Goal: find the biaxial strain in the (0001) plane at which the mean nearest-neighbour distance of Zn6CdTe4Se3 (R3m) reaches 2.5654 Å, within 0.0009 Å. Calculations with Stillinger-Weber in LAMMPS answer this. We can run at 0, +1, +2 and +3 %, nothing in between.

At +1 % the result is 2.5527 Å. Next run: +2 %, chosen because the value is too low and stretching a crystal usually moves its atoms apart. It gives 2.5592 Å. The last two runs give a linear estimate of about +3.0 %. Nearest available: +3 %, with 2.5652 Å. Close enough to 2.5654 Å, and the search stops here.